This page tracks a search for the strain along [001] under uniaxial stress that brings the mean nearest-neighbour distance of GeSnO4 (I-4m2) to 1.9309 Å within 0.0005 Å, with each run done in UPET 0.3.1 at the PET-OMAD-S level. Only the settings -1.2, 0, +1.2 and +2.4 % are available for runs, so the search is limited to these.

The search begins at 0 %, where the value is 1.9239 Å.

Our current value is too low. Physics points the way here: stretching a crystal usually moves its atoms apart. Following that, we moved to +2.4 % and obtained 1.9306 Å. The result is within the tolerance, which completes the search after two runs.